This entry searches for the pressure at which the lattice parameter c of Cs2CuSbF6 (P4/mmm) is 8.784 Å, allowing 0.080 Å. PBEsol calculations in Quantum ESPRESSO supply the values. For reference, the settings that can be run are 0, 2.5, 5 and 10 GPa. Values in between cannot be computed directly.

I start at 0 GPa, which gives 10.132 Å. So far the result is too high. It is known that pressure usually shortens the lattice parameters. That points to 2.5 GPa as the next setting, and it gives 9.058 Å. The direction was right, the step too short. At 10 GPa the value is 8.472 Å. A straight line through the last two runs reaches the target at about 6.0 GPa. The nearest available setting is 5 GPa, which gives 8.756 Å. The result is within the tolerance, so no further runs are needed. The search took four runs in total.

For reference, here are all of these runs in the order they were carried out.

| pressure (GPa) | c (Å) |
|---|---|
| 0 | 10.132 |
| 2.5 | 9.058 |
| 10 | 8.472 |
| 5 | 8.756 |